## Biaxial strain in the (110) plane needed to reach a target density in AlP (zinc blende)

Using PBEsol in GPAW 26.7.0, we determine at which biaxial strain in the (110) plane the density of AlP (zinc blende) comes to 2.393 g/cm³, within 0.005 g/cm³. Calculations are available only at the following settings: -1.6, -0.8, 0, +0.8 and +1.6 %.

We begin at +0.8 %, where the calculation gives 2.319 g/cm³. The value so far is too low. Since stretching a crystal usually lowers its density, the next setting to try is 0 %, which gives 2.344 g/cm³. Drawing a straight line through the last two points gives about -1.57 % for the target. The nearest setting we can use is -1.6 %. It gives 2.393 g/cm³. The value is within the tolerance, which completes the search after three runs.

All runs discussed so far are collected in the following table, in the order they were made.

\begin{tabular}{lr}
\hline
strain (\%) & density (g/cm³) \\
\hline
0.8 & 2.319 \\
0 & 2.344 \\
-1.6 & 2.393 \\
\hline
\end{tabular}